Among 10 crystals that contain rhodium, a crystal with a formation energy of -0.655 eV/atom is sought, with a tolerance of 0.040 eV/atom. Each candidate is calculated in turn, using PBEsol in GPAW.

The candidates and their known mean atomic masses are listed below.

```
candidate      structure  mean atomic mass (u)
RhGe         zinc blende                  87.8
NbRhPb      half-Heusler                 134.3
Al3NiCuRh           P4mm                  51.0
RhRu                R-3m                 102.0
Al2CoRh           P4/mmm                  54.0
CeIn3Hg2Rh         P-4m2                 141.2
RhAs2             P2_1/c                  84.3
NbAl5Rh4          P4/mmm                  63.9
CoRh                P2/m                  80.9
Cd2RhW           Heusler                 127.9
```

The choice of candidates rests on earlier results for crystals that contain rhodium. In these, the formation energy is mostly higher where the mean atomic mass is higher. The search starts with CeIn3Hg2Rh, which gives -0.363 eV/atom. Since the result is too high, Cd2RhW is chosen next for its lower mean atomic mass of 127.9 u. It yields 0.673 eV/atom. Contrary to expectation, Cd2RhW lies further from the target. This shows that the mean atomic mass alone does not decide the outcome. Since the result lies above the target, a crystal with a lower mean atomic mass is taken next: Al3NiCuRh, at 51.0 u, which gives -0.652 eV/atom. The search concludes with Al3NiCuRh. Its result of -0.652 eV/atom meets the target of -0.655 eV/atom.